The lattice parameter b of PdPt4 (R-3m) depends on the share of Pd replaced by Au. The aim is a value of 2.804 Å, within 0.001 Å. The runs use PBE in VASP 6.6.1. Calculations are available only at 0, 33.3, 66.7 and 100 %.

The first run is at 0 %. It gives 2.798 Å. The first run used an extreme setting. Its value was too low. Only settings on one side remain. The next run uses 33.3 %. It gives 2.804 Å. The result matches the target of 2.804 Å within the tolerance. No further run is needed.